Among 8 crystals of space group P3m1 that contain silver, which has a bulk modulus of 116.37 GPa, within 6.00 GPa? To find out, we calculated the bulk modulus of one candidate at a time with PBEsol in the unnamed plane-wave code.

For each candidate, the formation energy is already known from earlier calculations, as listed below.

| candidate | formation energy (eV/atom) |
|---|---|
| CuAgCl2 | -0.3997 |
| AgAuPd2Sn | -0.1920 |
| InAgAuSb | -0.0943 |
| Cu2AgRh | 0.1449 |
| CuAgBr2 | -0.3320 |
| CuAg2Ru | 0.2894 |
| CuAgRu | 0.3419 |
| AgIrRuMo | 0.1661 |

In earlier results for crystals of space group P3m1 that contain silver, the formation energy and the bulk modulus mostly rise together, so that a higher formation energy goes with a higher bulk modulus. We use this to pick candidates.

We started with CuAgRu, which gives 192.64 GPa. This is above the target, so we turned to Cu2AgRh, whose formation energy of 0.1449 eV/atom is lower. Its result is 176.42 GPa. Since the result is too high, we moved to a lower formation energy and calculated InAgAuSb (-0.0943 eV/atom), obtaining 82.77 GPa. Taken together, the results so far and the rule that guided the search place the wanted crystal at a formation energy between -0.0943 eV/atom and 0.1449 eV/atom. None of the candidates not yet computed falls within this interval, so the search ends here. The closest result was obtained for InAgAuSb, at 82.77 GPa.